At what biaxial strain in the (0001) plane does SiC (P-6m2) reach a minimum direct gap of 1.831 eV, to within 0.020 eV? I run rev-vdW-DF2 calculations in Quantum ESPRESSO to answer that. I can run the calculations at 0, +1.2, +2.4 and +3.6 % and at no other settings.

The first result, at +2.4 %, is 1.603 eV. That falls short of the target, but one run alone does not show which way to go. At 0 % I get 1.825 eV. It falls within the tolerance, which ends the search after two runs.